This entry records the search for the share of Ge replaced by Si at which the formation energy of Ge3N4 (Fd-3m) reaches -0.76 eV/atom, within 0.05 eV/atom. Each run is a PBEsol calculation performed in CP2K. Calculations are available only at the following settings: 0, 33.3, 66.7, 83.3 and 100 %.

A first calculation at 33.3 % returns -0.37 eV/atom. This is above the target. Since a single run does not show which direction to take, a second run is made at 0 %. It gives -0.11 eV/atom. From the last two runs, a linear estimate puts the target at about 83 %. Of the settings available, 83.3 % lies closest, and there the result is -0.96 eV/atom. The straight line defined by the last two runs meets the target at approximately 64 %. The next run is therefore made at 66.7 %, the nearest available setting, giving -0.75 eV/atom. With this result inside the tolerance, the search is complete after four runs.